**A search among films with (110) faces that contain nitrogen for a crystal with a given ionisation energy**

The ionisation energy of 12 films with (110) faces that contain nitrogen is to be calculated with r2SCAN in VASP 6.6.1, one candidate at a time, until one meets 3.842 eV within 0.080 eV.

The band gap of each candidate is known from earlier calculations and is listed in the following table.

```
candidate,crystal structure,film,band gap (eV)
Ca2AuN(110),Cmcm,6.8 Å,0.271
LiSi2N3(110),Cmc2_1,9.2 Å,4.166
Sc4InN5(110),I4/mmm,9.0 Å,1.254
ScInN2(110),P4/mmm,4.6 Å,0.248
Ge2N2O(110),Cmc2_1,9.8 Å,2.494
H4BrN(110),P-43m,11.2 Å,4.398
Mg3BN3(110),P4/mmm,6.5 Å,0.989
Al2InN3(110),Cmc2_1,9.8 Å,2.019
SiN2(110),Pa-3,6.3 Å,0.897
Ga3AsN2(110),Cmc2_1,10.3 Å,1.538
Al3As2N(110),–,"12 Å, N at the surface",0.251
AlN(110),zinc blende,15.5 Å,3.299
```

Since earlier results for films with (110) faces that contain nitrogen show a larger band gap mostly accompanying a higher ionisation energy, the search among them relied on this tendency.

The search starts with Al2InN3(110), for which the ionisation energy is 5.532 eV. The value exceeds the target, so the next candidate has a smaller band gap. This is ScInN2(110), with 0.248 eV, and it gives 3.862 eV. The search thus ends with this crystal as the one that was sought.